# Finding the share of Ga replaced by Al that gives GaN (wurtzite) its target maximum zone-centre vibration frequency

This part of the work searches over share of Ga replaced by Al for GaN (wurtzite) until its maximum zone-centre vibration frequency matches 678.61 cm⁻¹ to within 2.00 cm⁻¹, using PBEsol calculations in the unnamed code. We can carry out the calculations at 0, 33.3, 66.7, 83.3 and 100 %, and at no other settings.

At 83.3 %, the starting point, the result is 719.19 cm⁻¹. Since the value is too high and one run can't show the direction, we checked 100 % as well, which gives 723.87 cm⁻¹. That moved us away from the target, so we turned around and ran 33.3 %, which gives 702.01 cm⁻¹. That step went the right way but not far enough, so we moved on to 0 %. It gives 678.10 cm⁻¹. That result falls inside the tolerance, which completes the search. By interpolation between the runs, exactly 678.61 cm⁻¹ lies at about 0.7 %.